## Which of the crystals that contain aluminium has the formation energy I need

This page records a search among 12 crystals that contain aluminium for a formation energy of -3.0058 eV/atom (tolerance 0.1000 eV/atom). Calculations were done one by one with PBE in Quantum ESPRESSO. I collected the volume per atom of the candidates from earlier calculations in this table:

| candidate | structure | volume per atom (Å³) |
|---|---|---|
| AlAuO2 | R-3m | 11.32 |
| TaAlCoNi | P4mm | 13.03 |
| LuScAl2O6 | P-3m1 | 10.92 |
| Sr2TaAlO6 | P4/mmm | 12.37 |
| SrHfAl2O6 | R32 | 10.52 |
| AlGaIn2As4 | Pmm2 | 26.44 |
| MnAl3Ni4 | Im-3m | 12.14 |
| Y2Al2SiGe | C2/m | 20.08 |
| Al6Co3AgRu2 | P-3m1 | 13.08 |
| YSc2AlO6 | R3 | 11.48 |
| AlGaIn2As4 | P3m1 | 26.57 |
| Al2SeS | Pmn2_1 | 25.51 |

I chose the next candidate using a trend from earlier results for crystals that contain aluminium: where the volume per atom is larger, the formation energy is mostly higher as well.

The first candidate is AlGaIn2As4 (Pmm2), and its formation energy comes out as -0.3099 eV/atom.

Too high. I moved to TaAlCoNi, whose volume per atom is smaller at 13.03 Å³, and got -0.3991 eV/atom.

Since the result is above the target, I picked SrHfAl2O6, with a smaller volume per atom of 10.52 Å³. Its result is -2.9749 eV/atom.

This is the crystal I was looking for, so the search ends here.